Target: a volume per atom of 11.18 Å³ for HfTaMoC3 (P-3m1), within 0.01 Å³, reached by adjusting the strain along [11-20] under uniaxial stress. Method: PET-MAD-S 1.6, in UPET. Within this protocol, a run can be made at each of -2.25, -1.5, -0.75 and 0 %, and at no setting outside this list.

At -1.5 %, the starting point, the calculation gives 11.20 Å³.

The present result is too high, and stretching a crystal usually gives it more volume. This points to -2.25 % as the next setting. There the value comes out at 11.17 Å³.

The result lies close enough to the target of 11.18 Å³, and the search stops after two runs.